Goal for Si4SnC5 (P3m1): find the pressure that gives a lattice parameter a of 3.165 Å, to within 0.002 Å. Runs are done in UPET at the PET-OMAD-S level. The available settings are 0, 1.5, 3 and 6 GPa, and no others can be run.

The first setting tried is 0 GPa, which gives 3.174 Å.
Pressure usually shortens the lattice parameters. With the value too high, that points to 1.5 GPa as the next setting. Result: 3.165 Å.
Close enough to 3.165 Å. Stopped after two runs.